The aim was to find the pressure that brings the mean nearest-neighbour distance of Cu3AsP (P-6m2) to 2.196 Å, within 0.002 Å. I calculated it with PBEsol in VASP. I can only run the calculation at the following settings: 0, 2, 4 and 8 GPa.

The first run, at 4 GPa, gives 2.220 Å.
The current value is too high. From physics, pressure usually brings the atoms closer together. The next setting is therefore 8 GPa, and there the value is 2.197 Å.
With this result the search is finished, after two runs in total.